Using PBEsol in Quantum ESPRESSO, we determined the pressure required for the volume per atom of TiO2 (I4_1/amd) to equal 11.18 Å³ within 0.02 Å³. Runs are available at 0, 2.5, 5 and 7.5 GPa and at no other settings.

An initial calculation at 0 GPa returned 11.33 Å³. The next setting, 5 GPa, was selected on physical grounds: the value so far was too high, and pressure lowers the volume per atom. This run gave 11.03 Å³. The last two results, joined by a straight line, point to about 2.5 GPa. A calculation at the nearest available setting, 2.5 GPa, gave 11.18 Å³. The result is within the tolerance, and no further runs were needed. In total the search took three runs.